Here is the question. At which biaxial strain in the (100) plane does the strain normal to the plane of Zr2Hf3N5 (Immm) reach -1.140 %, within 0.100 %? We answer it with PET-OMAD-S calculations in UPET. Nothing between the listed points is computed. The available settings are -2, -1, +1 and +2 %.

Start with +2 %. The value comes out at -1.402 %. Right now we are too low. From physics, a crystal that is stretched in a plane usually gets thinner across it. So the next run should use +1 %. That run gives -0.722 %. So no available setting meets the target of -1.140 %. The neighbours +1 % and +2 % bracket it. Both results miss the tolerance. The nearer one is +2 %, giving -1.402 %. A linear estimate puts the target at about +1.6 %.